Among 10 crystals of four elements, we look for one with a Debye temperature of 392.6 K, within 20.0 K, calculating the Debye temperature with PBEsol in the unnamed plane-wave code for one candidate at a time. The table below gives the mean atomic mass of each candidate, which is known beforehand.

<table>
<tr><th>candidate</th><th>mean atomic mass (u)</th></tr>
<tr><td>Ti4InSnC2 (P-6m2)</td><td>56</td></tr>
<tr><td>BaAuSi2Ge (I4mm)</td><td>93</td></tr>
<tr><td>Mg2ZnCd2Te5 (R3m)</td><td>98</td></tr>
<tr><td>ScInCu2O4 (P-3m1)</td><td>44</td></tr>
<tr><td>MgSn3C4N8 (R-3m)</td><td>34</td></tr>
<tr><td>Ti2NbCN2 (I4/mmm)</td><td>38</td></tr>
<tr><td>Mg4SiSnO8 (F-43m)</td><td>27</td></tr>
<tr><td>ZrTiZn2O6 (R3)</td><td>37</td></tr>
<tr><td>Al2BSb2As (Cm)</td><td>64</td></tr>
<tr><td>Sr2ZnBiP (P2_1/m)</td><td>96</td></tr>
</table>

Earlier work on crystals of four elements shows that their mean atomic mass and Debye temperature mostly move in opposite directions: a higher mean atomic mass tends to mean a lower Debye temperature. This informs our choice.

The search starts with Al2BSb2As, which gives 351.8 K.

The value lies below the target, so we move to ScInCu2O4, whose lower mean atomic mass of 44 u should help. It gives 390.4 K.

The result falls within the tolerance, so this is the crystal the search was after.